Determination of the share of P replaced by Te at which Na3AlP2 (Ibam) attains a specified lattice parameter b

Calculations with r2SCAN, carried out in VASP 6.6.1, were used to determine the share of P replaced by Te at which the lattice parameter b of Na3AlP2 (Ibam) equals 13.3920 Å within 0.0300 Å. Calculations are available only at the following settings: 0, 6.25, 12.5 and 25 %.

Starting at 25 %, the value obtained is 13.6826 Å. A value that is too high at the outermost setting leaves only one direction open. This was the outcome of the first run, and the search continued with 12.5 %, which gave 13.3896 Å. The search therefore ends, having required two runs in total.